## Which of the crystals that contain magnesium has the band gap we want

I looked for a crystal with a band gap of 3.53 eV, within 0.10 eV, among 12 crystals that contain magnesium, working through them one at a time with LAK in VASP 6.6.1.

Earlier calculations give the mean nearest-neighbour distance for every candidate, and I have collected these in the following table.

\begin{tabular}{lrr}
\hline
candidate & structure & mean nearest-neighbour distance (Å) \\
\hline
MgAuN & half-Heusler & 2.43 \\
Li5Mg3 & Cmmm & 2.94 \\
Mg3Te2Se & Imm2 & 2.67 \\
Mg3ZnO4 & P4/mmm & 2.10 \\
Mg5Te3Se2 & I-4m2 & 2.70 \\
MgZnSe2 & P-4m2 & 2.52 \\
Mg3Cd3Se4S2 & Cm & 2.54 \\
MgHf2O5 & Cmcm & 2.01 \\
KMgBi & P4/nmm & 3.25 \\
MgAg & CsCl type & 2.91 \\
MgSnO3 & cubic perovskite & 2.16 \\
MgZnGe2As4 & I-4 & 2.50 \\
\hline
\end{tabular}

Since earlier results for crystals that contain magnesium show that a larger mean nearest-neighbour distance mostly comes with a smaller band gap, I let this guide the choice. I started with Mg5Te3Se2, whose band gap came out at 2.86 eV. The value fell short, so I went on to Mg3Cd3Se4S2, whose mean nearest-neighbour distance of 2.54 Å is smaller. It came out at 2.30 eV. The rule of thumb failed for Mg3Cd3Se4S2, whose result lay further from the target, so the mean nearest-neighbour distance alone does not settle it. The search continued from that point. Since the result was below the target, I moved to MgSnO3, with a smaller mean nearest-neighbour distance of 2.16 Å, and got 1.73 eV. MgSnO3 did not behave as the rule of thumb suggested and moved the result away from the target. Evidently the mean nearest-neighbour distance is not the whole story, and I kept going. To bring the value up, the next candidate needed a smaller mean nearest-neighbour distance, so I took MgHf2O5 (2.01 Å), which gave 5.43 eV. A straight line through the last two results puts the target at a mean nearest-neighbour distance of about 2.09 Å. Of the crystals left, Mg3ZnO4 comes nearest, at 2.10 Å, and it gave 3.52 eV. This time the result was 3.52 eV for Mg3ZnO4, close enough to 3.53 eV, and five runs had been enough.